The aim is to find the biaxial strain in the (0001) plane giving Al3Pt2 (P-3m1) a volume per atom of 15.802 Å³, accurate to 0.030 Å³. Each run is a PBEsol calculation in VASP. We can run calculations at -2.4, -1.6, -0.8 and 0 % and at no other settings.

We start at 0 %, which gives 15.870 Å³. The current value is too high. It is known that stretching a crystal usually gives it more volume, so −1.6 % is the sensible next step. The run at −1.6 % gives 15.571 Å³. The runs at −1.6 % and 0 % lie on either side of the target, so the next one is at −0.8 %, between them, giving 15.711 Å³. No setting meets the tolerance. The target of 15.802 Å³ lies between the results for −0.8 % and 0 %, which are neighbours among the available settings, but neither is close enough. The nearer of the two is 0 %, at 15.870 Å³. A straight line between the two results reaches the target at about −0.34 %.

For reference, all runs are set out here in chronological order.

| strain (%) | volume per atom (Å³) |
|---|---|
| 0 | 15.870 |
| −1.6 | 15.571 |
| −0.8 | 15.711 |